A minimum direct gap of 3.0 eV, within 0.1 eV, is sought among 12 crystals that contain arsenic. The minimum direct gap of each candidate is obtained separately from an r2SCAN calculation in VASP.

Earlier calculations give the mean nearest-neighbour distance of each candidate, as listed in the table below.

```
candidate      structure  mean nearest-neighbour distance (Å)
In7As5P2             R3m                               2.6058
AlInAsP           Pmn2_1                               2.4299
Al5Sb3As2            R3m                               2.5468
YGaAs2             P-4m2                               2.5798
Ba2BiAsO6          Fm-3m                               2.1267
Mg3As2             Pn-3m                               2.6655
Al4In2Sb3As3          Cm                               2.5563
In4As3P            I-42m                               2.5970
GaIn2As3           I-4m2                               2.5608
Al3InSb2As2        P-4m2                               2.5795
CsAsF6               R-3                               1.9163
AlGaSbAs      I2_12_12_1                               2.5172
```

The choice is guided by earlier results for crystals that contain arsenic, in which the minimum direct gap mostly falls as the mean nearest-neighbour distance rises. The search opens with YGaAs2, for which the result is 0.8 eV. Since the result lies below the target, the next candidate should have a smaller mean nearest-neighbour distance. The crystal AlInAsP, with 2.4299 Å, gives 1.8 eV. As the result is too low, the search moves to a smaller mean nearest-neighbour distance and takes Ba2BiAsO6 (2.1267 Å), which comes out at 3.0 eV. With this the result falls inside the tolerance, which identifies the crystal that was looked for.